## The density of crystals of space group P4/mmm that contain oxygen: locating a target value

The question to be answered is which of 8 crystals of space group P4/mmm that contain oxygen has a density of 5.5 g/cm³, within 0.1 g/cm³. The density is calculated for one candidate at a time with PBEsol in VASP.

For all candidates, the mean atomic mass is known in advance. The values are as follows.

| candidate | mean atomic mass (u) |
|---|---|
| Ba2LaCu3O6 | 58.35 |
| MgZn3O4 | 35.56 |
| NaLaSi2O6 | 31.41 |
| Ca2NbAlO6 | 29.60 |
| BaMoSO2 | 59.47 |
| LuMgNO | 57.32 |
| MgZnSn2O4 | 48.89 |
| Na2TiCrO6 | 24.18 |

Earlier results for crystals of space group P4/mmm that contain oxygen show a tendency for a higher mean atomic mass to go with a higher density, and this tendency guides the search.

The first candidate chosen is Ca2NbAlO6. Its density is calculated as 4.3 g/cm³.

This is too low, so a crystal with a higher mean atomic mass is taken next: MgZn3O4, whose mean atomic mass is 35.56 u. It gives 6.1 g/cm³.

If the last two results are joined by a straight line, the target corresponds to a mean atomic mass of roughly 33.57 u. Among those not yet calculated, NaLaSi2O6 (31.41 u) is nearest, and the result is 5.5 g/cm³.

The crystal sought has thus been found, after three runs.